At which biaxial strain in the (10-10) plane does the density of Ge (P6_3/mmc) come to 5.06 g/cm³, within 0.01 g/cm³? I answered this with calculations using PBEsol in GPAW. Only 0, +1.2, +2.4 and +3.6 % can be used as settings.

A first run at 0 % results in 5.25 g/cm³. The value so far is too high. Since stretching a crystal usually lowers its density, I moved to +1.2 %, which gave 5.15 g/cm³.

A linear estimate from the last two points gives about +2.3 %, so I chose the nearest available setting, +2.4 %. This yields 5.06 g/cm³. The value is within the tolerance, so the search was complete after three runs.